### Finding the biaxial strain in the (0001) plane at which Mg2CdHg3O6 (R3) reaches a wanted density

At which biaxial strain in the (0001) plane does the density of Mg2CdHg3O6 (R3) reach 7.96 g/cm³, within 0.01 g/cm³? We answer this with PBEsol calculations in the unnamed code. Runs can be performed at -1, 0, +1 and +2 %, but not at any intermediate setting.

Our first run is at 0 % and gives 7.88 g/cm³. The value we have is too low, and stretching a crystal usually lowers its density. This places the next run at -1 %, which returns 7.96 g/cm³. The result falls within the tolerance, and no further runs are needed.